# Searching crystals of three elements for a chosen mean nearest-neighbour distance

To find a mean nearest-neighbour distance of 2.1828 Å, within 0.0300 Å, among 14 crystals of three elements, we evaluate the candidates one at a time with MACE-MPA-0 in MACE 0.3.16.

The table below lists the mean atomic mass of each candidate, which is already known.

| candidate | mean atomic mass (u) |
|---|---|
| InTlS2 (R-3m) | 95.83 |
| Ir3WO8 (R-3) | 74.04 |
| In3SbAs2 (I-4m2) | 102.68 |
| La2AsO2 (I4/mmm) | 76.95 |
| KCO2 (Pbam) | 20.78 |
| MgZn4S5 (I-4m2) | 44.61 |
| Zr4MoN5 (R-3m) | 53.09 |
| Sr2SO (Pmma) | 55.82 |
| Si18GeSn (Cm) | 34.84 |
| Fe3Ru3S8 (R-3m) | 51.94 |
| TaNbMo6 (P4/mmm) | 106.19 |
| Zn5SeS4 (Immm) | 53.41 |
| NbAl6W (Cmmm) | 54.83 |
| CsCdBr3 (cubic perovskite) | 97.01 |

Earlier results for crystals of three elements show that those with a higher mean atomic mass mostly have a larger mean nearest-neighbour distance, and this guides the choice of the next candidate. The search starts with InTlS2, whose mean nearest-neighbour distance comes out at 2.8161 Å. That is too high, so the next candidate has a lower mean atomic mass: Fe3Ru3S8, at 51.94 u. It gives 2.1886 Å. The search therefore ends with this crystal, after two runs.